Worked exercise: setting the mean nearest-neighbour distance of ScPb2SbO6 (P4/mmm) through the pressure

We wanted to find the pressure at which the mean nearest-neighbour distance of ScPb2SbO6 (P4/mmm) came to 2.1486 Å, within 0.0020 Å, and answered this with PBE calculations in the unnamed code. Only 0, 2, 4, 6 and 8 GPa were open to calculation, so the answer had to be chosen from among these values.

At 0 GPa, the first calculation gave 2.1813 Å. At this stage the value was too high. It is known that pressure usually brings the atoms closer together. The search therefore continued with 4 GPa, and the result was 2.1644 Å.

According to a straight line through the two latest points, the target lay near 7.7 GPa. A run at 8 GPa, as close to this as possible, gave 2.1493 Å. The result was close enough to 2.1486 Å, within the tolerance, and the search stopped here.